We search 11 films that contain antimony for one whose ionisation energy equals 5.11 eV within 0.02 eV. Each candidate in turn gets a calculation with PBE+D3 in GPAW. We use crystal structures that PBE relaxed beforehand.

Earlier calculations give the band gap of each candidate, as the following table lists.

```json
[
  {"candidate": "AlInSbP(11-20)", "crystal structure": "P3m1", "film": "4.3 Å", "band gap (eV)": 1.56},
  {"candidate": "Ge15Sb2N18(0001)", "crystal structure": "–", "film": "8 Å, Sb at the surface", "band gap (eV)": 0.72},
  {"candidate": "Ga2SbP(11-20)", "crystal structure": "–", "film": "8 Å, Sb at the surface", "band gap (eV)": 1.33},
  {"candidate": "Al2SbAs(11-20)", "crystal structure": "R3m", "film": "4.2 Å", "band gap (eV)": 1.74},
  {"candidate": "InBSbP(11-20)", "crystal structure": "P3m1", "film": "7.9 Å", "band gap (eV)": 0.80},
  {"candidate": "GaSb(110)", "crystal structure": "zinc blende", "film": "17.6 Å", "band gap (eV)": 0.40},
  {"candidate": "Ga2InSbAs2(11-20)", "crystal structure": "P3m1", "film": "6.4 Å", "band gap (eV)": 0.41},
  {"candidate": "Ga4In2SbAsP4(100)", "crystal structure": "–", "film": "8 Å, Sb at the surface", "band gap (eV)": 1.16},
  {"candidate": "AlGaSbAs(11-20)", "crystal structure": "P3m1", "film": "6.3 Å", "band gap (eV)": 0.60},
  {"candidate": "AlGaSbP(11-20)", "crystal structure": "R3m", "film": "8.3 Å", "band gap (eV)": 0.96},
  {"candidate": "In3SbAsP(11-20)", "crystal structure": "P3m1", "film": "4.4 Å", "band gap (eV)": 1.52}
]
```

Earlier results for films that contain antimony guide the search. In these crystals, the ionisation energy is mostly higher when the band gap is larger.

The search starts with Ge15Sb2N18(0001), whose ionisation energy comes out as 4.92 eV. A larger band gap should raise the value, so we try Ga4In2SbAsP4(100) (1.16 eV) and find 4.98 eV. Too low, so we pick a crystal with a larger band gap, namely In3SbAsP(11-20) at 1.52 eV. It yields 4.98 eV. Since the value is too low, we choose Al2SbAs(11-20), with a larger band gap of 1.74 eV. The calculation gives 5.21 eV. A straight line through the last two results puts the target at a band gap of about 1.64 eV. Among the crystals left, AlInSbP(11-20) comes nearest with 1.56 eV, and it gives 5.10 eV. With this result, the search has found the crystal it needs.